**Locating the pressure that yields a desired lattice parameter a for SiO2 (P3_221)**

For SiO2 (P3_221), we vary the pressure until the lattice parameter a matches 4.9753 Å to within 0.0300 Å, calculated with Vashishta in LAMMPS. Only the settings 0, 4, 8 and 16 GPa are admissible for the calculations.

The search begins at 16 GPa, with a result of 4.4505 Å. 8 GPa is chosen next because the value is too low and pressure usually shortens the lattice parameters. This run gives 4.6653 Å. From a straight line through the last two runs, the target lies near −3.5 GPa. Running at the nearest setting, 0 GPa, yields 4.9588 Å. The result is close enough to the target of 4.9753 Å, so no further runs are needed.

All runs described above are listed below in the order performed.

| pressure (GPa) | a (Å) |
|---|---|
| 16 | 4.4505 |
| 8 | 4.6653 |
| 0 | 4.9588 |